To find a crystal among 12 crystals of space group P-6m2 that contain silver whose bulk modulus equals 145.05 GPa within 4.00 GPa, we calculated the bulk modulus candidate by candidate using PBEsol in the unnamed code.

Values of the mean nearest-neighbour distance for all candidates are available from earlier calculations and are listed below.

```json
[
  {"candidate": "InCuAg2", "mean nearest-neighbour distance (Å)": 2.737},
  {"candidate": "In2AgAuO4", "mean nearest-neighbour distance (Å)": 2.081},
  {"candidate": "Ag2AuSn", "mean nearest-neighbour distance (Å)": 2.880},
  {"candidate": "InAg2Au", "mean nearest-neighbour distance (Å)": 2.870},
  {"candidate": "InAg6Sn", "mean nearest-neighbour distance (Å)": 2.911},
  {"candidate": "Ba2Ag2SbP", "mean nearest-neighbour distance (Å)": 2.923},
  {"candidate": "Ba2Ag2BiP", "mean nearest-neighbour distance (Å)": 2.955},
  {"candidate": "CdAgN", "mean nearest-neighbour distance (Å)": 2.124},
  {"candidate": "AlAg", "mean nearest-neighbour distance (Å)": 2.782},
  {"candidate": "TiTaAg2", "mean nearest-neighbour distance (Å)": 2.816},
  {"candidate": "Sc2AgAuO4", "mean nearest-neighbour distance (Å)": 2.056},
  {"candidate": "TiAl2Ag", "mean nearest-neighbour distance (Å)": 2.776}
]
```

Earlier results for crystals of space group P-6m2 that contain silver show that those with a larger mean nearest-neighbour distance mostly have a lower bulk modulus, and this trend guided the choice among the candidates. The initial calculation, for Ba2Ag2SbP, gives 50.55 GPa. The value falls short of the target, and we therefore selected Sc2AgAuO4, whose mean nearest-neighbour distance of 2.056 Å is smaller. Its calculation gives 143.59 GPa. This crystal is therefore the one sought, and the search ended after two runs.